## Finding the strain along [11-20] under uniaxial stress that gives In2AuPtGe2 (R-3m) a chosen uniaxial stress

The uniaxial stress of In2AuPtGe2 (R-3m) is to be brought to 0.304 GPa, within 0.050 GPa, by choosing the strain along [11-20] under uniaxial stress. PBE calculations in GPAW 26.7.0 are used. Calculations are available only at -1.6, -0.8, +0.8 and +1.6 %.

At +1.6 %, the first result is 0.599 GPa.

The result so far was too high. Since more stretching needs more tensile stress, the next run used +0.8 %. It gave 0.286 GPa.

The result lies within the tolerance. No further runs were needed.

Exactly 0.304 GPa would lie at about +0.846 %, interpolated between the runs.